Target: a mean nearest-neighbour distance of 2.88 Å for CdTe (zinc blende), to within 0.01 Å. Variable: share of Te replaced by Se. Calculations: PBE, SIESTA. Calculations are available only at 0, 25, 50, 75 and 100 %.

At 25 %, the calculation yields 2.79 Å. Too low, and with a single point the direction is undetermined. A second run at 75 % yields 2.73 Å. That step went the wrong way, so the setting is changed to the other side, 0 %. Result: 2.88 Å. This is within the tolerance of the target, and the search ends.

The following table lists all runs, ordered by time of execution.

<table>
<tr><th>share replaced (%)</th><th>mean nearest-neighbour distance (Å)</th></tr>
<tr><td>25</td><td>2.79</td></tr>
<tr><td>75</td><td>2.73</td></tr>
<tr><td>0</td><td>2.88</td></tr>
</table>